## Selection of a crystal with a given band gap from a set of crystals of space group P6_3mc

A band gap of 0.906 eV, within 0.050 eV, is sought among 10 crystals of space group P6_3mc. For this purpose, the candidates are calculated individually with GPAW 26.7.0 at the GLLB-SC level. Prior to these calculations, all structures had been relaxed with PBE+D3(BJ).

Known values of the mean atomic mass are collected for every candidate in the table below.

```
candidate  mean atomic mass (u)
GaInSe2                      86
MoTeSe                      101
GaS                          51
WSeS                         98
HfS2                         81
SnS2                         61
PtS2                         86
GaTe                         99
GaSe                         74
WTeS                        114
```

Earlier results for crystals of space group P6_3mc show that those with a higher mean atomic mass mostly have a smaller band gap. This was used to guide the choice of candidates.

The first candidate is GaS, for which a band gap of 2.576 eV is obtained.

A crystal with a higher mean atomic mass is required because the result lies above the target. WSeS, with a mean atomic mass of 98 u, is calculated next and gives 1.263 eV.

The straight line through the latest two results reaches the target near a mean atomic mass of 111 u. WTeS, whose mean atomic mass of 114 u is the closest of the remaining candidates, is calculated next and gives 0.840 eV.

A crystal with a lower mean atomic mass is required because the result lies below the target. MoTeSe, with a mean atomic mass of 101 u, is calculated next and gives 0.912 eV.

This crystal is thus the one sought, and no further candidates were calculated. In total, four runs were made.